A search among films that contain silicon for a given density of states near the Fermi level

Target: a density of states near the Fermi level of 0.29 states/eV per atom, within 0.02 states/eV per atom. Candidates: 11 films that contain silicon. Method: PBEsol in the unnamed plane-wave code, one candidate per run.

The mean nearest-neighbour distance of the candidates, from earlier calculations, is listed below.

| candidate | crystal structure | film | mean nearest-neighbour distance (Å) |
|---|---|---|---|
| VNi4Si2Ge(100) | – | 9 Å, V at the surface | 2.32 |
| Ti3MoSi2C6(100) | C2 | 9.7 Å | 1.90 |
| TaSiC2(11-20) | R3m | 4.8 Å | 1.89 |
| LaMnSi2(001) | Cmcm | 4.0 Å | 2.54 |
| ThCo2Si2(100) | I4/mmm | 8.0 Å | 2.35 |
| Hf2Si(100) | I4/mcm | 13.0 Å | 2.68 |
| TiSi(010) | – | 12 Å, Ti at the surface | 2.62 |
| Pt2SiGe(010) | P2_1/m | 7.3 Å | 2.39 |
| PdPtSiGe(010) | Pmc2_1 | 6.1 Å | 2.42 |
| Ni2CuSi3(111) | – | 12 Å, Cu at the surface | 2.25 |
| HfTiMo2Si4(100) | C2/m | 6.3 Å | 2.43 |

This trend holds for films that contain silicon in earlier results: a larger mean nearest-neighbour distance mostly means a higher density of states near the Fermi level. It guides the next choice.

First, Pt2SiGe(010): the density of states near the Fermi level is 0.38 states/eV per atom. Too high, so a crystal with a smaller mean nearest-neighbour distance is tried: Ni2CuSi3(111), at 2.25 Å, which gives 0.33 states/eV per atom. Since the value is too high, we try Ti3MoSi2C6(100). Its mean nearest-neighbour distance of 1.90 Å is smaller. The result is 0.28 states/eV per atom. This is the crystal sought. In total, three runs were made.